I looked for the biaxial strain in the (0001) plane at which ZnCdSe2 (P6_3mc) has a maximum zone-centre phonon frequency without LO shift of 225.81 cm⁻¹, allowing 0.70 cm⁻¹ either way, using PBEsol in VASP 6.6.1. The calculations can only be carried out at -3, -1.5, 0, +1.5 and +3 %, so the answer is limited to these settings.

The starting point was +1.5 %, where the result was 227.70 cm⁻¹. This value is too high. As one run does not show which way to go, I tried -1.5 % next, which gave 235.60 cm⁻¹. The direction was wrong. A run on the other side, at +3 %, gave 225.92 cm⁻¹. With this result the target is met within the tolerance, after three runs.